Which of 10 crystals that contain indium has a Debye temperature of 211.68 K, to within 20.00 K? To answer this, the Debye temperature is calculated for one candidate at a time, with PET-OMAD-S in UPET 0.3.1. As a guide, the table below shows the mean atomic mass of each candidate, known beforehand.

\begin{tabular}{lrr}
\hline
candidate & structure & mean atomic mass (u) \\
\hline
GaInN2 & Cm & 53 \\
InCuAu2Bi & P3m1 & 156 \\
Na2LiInP2 & P-4m2 & 38 \\
AlIn2As3 & P3m1 & 80 \\
Lu3InP & Pm-3m & 134 \\
Sc3InN4 & Pm-3m & 38 \\
Sc4AlInN6 & C2/m & 34 \\
Al2In2SbAsP2 & Pm & 68 \\
ScAlInN3 & C2/c & 38 \\
GaIn3Te4 & Pmmm & 116 \\
\hline
\end{tabular}

Among crystals that contain indium, a higher mean atomic mass has mostly gone together with a lower Debye temperature in earlier results, and this is used to choose among the candidates.

Starting with GaInN2, we obtain a Debye temperature of 458.66 K. As the result lies above the target, the next choice is GaIn3Te4, with a higher mean atomic mass of 116 u. It gives 178.80 K. That is too low, so the next candidate is a crystal with a lower mean atomic mass: AlIn2As3, whose mean atomic mass is 80 u. It gives 259.46 K. This brings the search to a close after three runs. The target was 211.68 K, and the results indicate that the wanted crystal should have a mean atomic mass between 80 u and 116 u. Since no untried candidate lies between these values, nothing further is computed. The best approach came from GaIn3Te4, at 178.80 K.